Selecting from films with (11-20) faces that contain sulfur by electron affinity

The task is to find, among 11 films with (11-20) faces that contain sulfur, a crystal with an electron affinity of 2.9 eV, within 0.1 eV. Each candidate is calculated in turn with r2SCAN in VASP 6.6.1. The crystal structures were relaxed beforehand with PBEsol.

From earlier calculations we already know the band gap of each candidate:

| candidate | crystal structure | film | band gap (eV) |
|---|---|---|---|
| Zn3Cd2SeS4(11-20) | R3m | 5.9 Å | 2.422 |
| Hg2SeS(11-20) | P3m1 | 8.5 Å | 1.150 |
| Mg2SeS(11-20) | R-3m | 5.6 Å | 0.963 |
| ScInSeS(11-20) | – | 7 Å, Se at the surface | 1.289 |
| Ge3TeSeS(11-20) | P3m1 | 9.9 Å | 0.618 |
| GeSnTeS(11-20) | R3m | 8.3 Å | 0.827 |
| ScInS2(11-20) | – | 7 Å, S at the surface | 1.112 |
| Mg5SeS4(11-20) | R3m | 8.1 Å | 3.676 |
| Hg5Si2Ge3S5(11-20) | – | 9 Å, Si at the surface | 0.725 |
| Zn3CdHgS5(11-20) | R3m | 5.9 Å | 2.165 |
| Pb5Se2S3(11-20) | R-3m | 8.5 Å | 1.466 |

In earlier results for films with (11-20) faces that contain sulfur, band gap and electron affinity mostly move in opposite directions: a larger band gap tends to mean a smaller electron affinity.

Our first calculation is for Zn3CdHgS5(11-20), and it gives an electron affinity of 4.0 eV.

That is too high, so the next candidate should have a larger band gap: Mg5SeS4(11-20), with 3.676 eV. It gives 2.9 eV.

This is close enough, so the search ends with this crystal after two runs.